Calculations with PBEsol in the unnamed plane-wave code tell us at which biaxial strain in the (001) plane the basal-plane Drude plasma energy of WSi2 (I4/mmm) equals 2.71 eV within 0.01 eV. The available runs use -2.25, -1.5, -0.75 and 0 %, and nothing lies in between.

The first run, at −1.5 %, gives 2.80 eV. Too high, and with only one run we cannot yet choose a direction. At 0 %, the second run yields 2.63 eV.

A straight line through the last two runs reaches the target at about −0.71 %. The nearest available setting is −0.75 %, and it gives 2.71 eV. This lies within the tolerance, so the search stops after three runs.